We want to find the strain along [100] under uniaxial stress at which Fe2Ni9Pt (P4/mmm) has a transverse strain of −0.67 %, give or take 0.08 %. To do so, we run calculations with PBE in VASP 6.6.1. It helps to keep in mind that the calculations cover just -2, -1, +1 and +2 %, and nothing beyond these settings.

The first run, at +1 %, gives −0.36 %. With the current result too high, physics offers a clear hint: a crystal that is stretched in one direction usually shrinks across it. Following that hint, the search moves to +2 %, which gives −0.70 %. This is close enough to the target of −0.67 %, so the search stops after two runs. If we interpolate between the runs, the setting for exactly −0.67 % comes out at about +1.91 %.